At what strain along [010] under uniaxial stress does the band gap of ZrPtS4 (P2/m) equal 0.442 eV to within 0.008 eV? This is determined by PBE+D3(BJ) calculations in GPAW 26.7.0. Calculations are available only at the following settings: -1.5, 0, +1.5 and +3 %.

The first run, at 0 %, gives 0.551 eV.

The value is above the target. To find which way the setting must move, a second run is made at +3 %, which gives 0.440 eV.

The tolerance is met, and no further runs are needed. The search took two runs.